We want the uniaxial stress of Cu2TeSe (P-6m2) to equal -0.7 GPa, within 0.1 GPa. The setting we vary is the strain along [0001] under uniaxial stress. Each run is an r2SCAN calculation in the unnamed plane-wave code. Keep in mind that only a few settings are available. They are -1.6, -0.8, +0.8 and +1.6 %.

Our starting point is +0.8 %. There the calculation gives 0.3 GPa. The current value is too high. Here the physics helps, since more stretching needs more tensile stress. The next setting is therefore -0.8 %. It gives -0.4 GPa. Draw a straight line through the last two runs. It reaches the target at about -1.49 %. The nearest available setting is -1.6 %, which gives -0.7 GPa. That is what we wanted. The target of -0.7 GPa is reached within the tolerance, and the search ends after three runs.